The task is to determine the strain along [100] under uniaxial stress at which the uniaxial stress of TaNbCN (Pm) reaches −4.22 GPa, within 0.40 GPa. This is addressed by calculations with r2SCAN in GPAW. Only the following settings can be evaluated: -3, -1.5, +1.5 and +3 %.

The search begins at −1.5 %, which gives −1.97 GPa.

At this stage the result is too high. It is known that more stretching needs more tensile stress. The search therefore moves to −3 %, where the value is −4.03 GPa. This meets the tolerance, and the search is complete after two runs.